## The density of crystals that contain phosphorus: locating a target value

The question to be answered is which of 9 crystals that contain phosphorus has a density of 3.132 g/cm³, within 0.100 g/cm³. The density is calculated for one candidate at a time with PBE in VASP.

The following table gives the known mean atomic mass of every candidate.

```json
[
  {"candidate": "Ga8P5N3", "structure": "I-4m2", "mean atomic mass (u)": 47.17},
  {"candidate": "Mo2SbP", "structure": "P-6m2", "mean atomic mass (u)": 86.16},
  {"candidate": "Al4B4P3N5", "structure": "Pm", "mean atomic mass (u)": 19.63},
  {"candidate": "AlInAsP", "structure": "I2_12_12_1", "mean atomic mass (u)": 61.92},
  {"candidate": "Zn2PCl", "structure": "P-4m2", "mean atomic mass (u)": 49.30},
  {"candidate": "In2PN", "structure": "R3m", "mean atomic mass (u)": 68.66},
  {"candidate": "Y2PTe2Se", "structure": "P-3m1", "mean atomic mass (u)": 90.49},
  {"candidate": "ZrNiP", "structure": "P-62m", "mean atomic mass (u)": 60.30},
  {"candidate": "In4B3P7", "structure": "Cm", "mean atomic mass (u)": 50.61}
]
```

Earlier results for crystals that contain phosphorus show that those with a higher mean atomic mass mostly have a higher density. This is used to guide the choice of the next candidate.

In2PN is calculated first. The result is 5.428 g/cm³.

As the result is too high, Ga8P5N3 is taken next, its mean atomic mass of 47.17 u being lower. The calculation gives 4.559 g/cm³.

A value above the target calls for a crystal with a lower mean atomic mass. The choice falls on Al4B4P3N5 (19.63 u), which yields 3.226 g/cm³.

Since the target of 3.132 g/cm³ is met within the tolerance, this crystal is taken as the answer.